# Which of the crystals that contain molybdenum has the formation energy we are after?

We are looking for a crystal with a formation energy of −0.27 eV/atom, within 0.01 eV/atom, among 10 crystals that contain molybdenum. The formation energy of each candidate is calculated with r2SCAN in the unnamed code, one by one. We can start from earlier results, which give the following values of mean nearest-neighbour distance for the candidates.

```
candidate          mean nearest-neighbour distance (Å)
NbW4Mo (C2/m)                                     2.75
Ta3Mo (Cmcm)                                      2.80
Ta2WMoN4 (Amm2)                                   2.19
MoSiGe (P4/nmm)                                   2.59
HfMo (CsCl type)                                  2.87
TiNbMo2 (F-43m)                                   2.76
Al5Mo3 (P4/mmm)                                   2.69
TaW12Mo (P-1)                                     2.74
AlRu2Mo3 (P4/mmm)                                 2.71
Mo2C (P-31m)                                      2.10
```

For crystals that contain molybdenum, earlier results show that mean nearest-neighbour distance and formation energy tend to rise together: a larger mean nearest-neighbour distance mostly means a higher formation energy. We use this to pick the next candidate.

The search begins with TaW12Mo, giving −0.04 eV/atom.

The value lies above the target. A crystal with a smaller mean nearest-neighbour distance should help, so MoSiGe (2.59 Å) is next, giving −0.27 eV/atom.

That matches the target of −0.27 eV/atom, so this crystal is the one the search was after.